Setting the pressure for a given Fermi velocity of TiMoCN (R3m)

The Fermi velocity of TiMoCN (R3m) is to be brought to 5.51 ×10⁵ m/s, within 0.01 ×10⁵ m/s, by choice of the pressure. Runs at several settings are calculated with LDA in VASP 6.6.1. The runs are restricted to 0, 3, 6 and 9 GPa.

The search is started at 0 GPa, where 5.37 ×10⁵ m/s results. Too low a value was returned by the first run, made at an extreme setting. This left settings on a single side, of which 3 GPa was taken next. It gave 5.42 ×10⁵ m/s.

Linear estimation from the last two runs points to about 8.4 GPa, so 9 GPa is used as the nearest setting. This yields 5.51 ×10⁵ m/s. The target of 5.51 ×10⁵ m/s is reached within the tolerance. No further settings were tried.

For reference, all runs are collected below in the order in which they were made.

```json
[
  {"pressure (GPa)": 0, "mean Fermi velocity (×10⁵ m/s)": 5.37},
  {"pressure (GPa)": 3, "mean Fermi velocity (×10⁵ m/s)": 5.42},
  {"pressure (GPa)": 9, "mean Fermi velocity (×10⁵ m/s)": 5.51}
]
```